Among 14 crystals of space group Cmmm that contain oxygen, the search looks for a volume per atom of 12.672 Å³, allowing 0.200 Å³. Each candidate is calculated separately with MACE-MPA-0 in MACE 0.3.16.

For each candidate, the mean atomic mass is known in advance. The table lists it.

```
candidate    mean atomic mass (u)
SrLi2TaNbO7                  40.6
FeSbO4                       40.3
ZrGe3O8                      36.4
Hf2Sn3O10                    58.2
Ti3SiO8                      25.0
MoSnO4                       46.4
Ba4SrZr5O15                  53.3
HfSn2Pb3O9                   78.8
ScSbO4                       38.5
GePbO4                       57.3
Ca3Ti2SnO9                   31.9
ZrSn2Pb3O9                   72.9
La3ScAl2O9                   44.0
SrPt3O6                      76.9
```

Among crystals of space group Cmmm that contain oxygen, a higher mean atomic mass has mostly gone with a larger volume per atom in earlier results. The search uses this as a guide.

First, ZrGe3O8 is calculated. Result: 10.597 Å³.

Since the value is below the target, the search moves to a higher mean atomic mass. GePbO4, at 57.3 u, yields 12.135 Å³.

A straight line through the last two results puts the target at a mean atomic mass of about 64.6 u. Of the remaining candidates, Hf2Sn3O10 comes nearest (58.2 u) and gives 12.649 Å³.

The crystal meets the criterion, so no further candidate is needed. Total: three runs.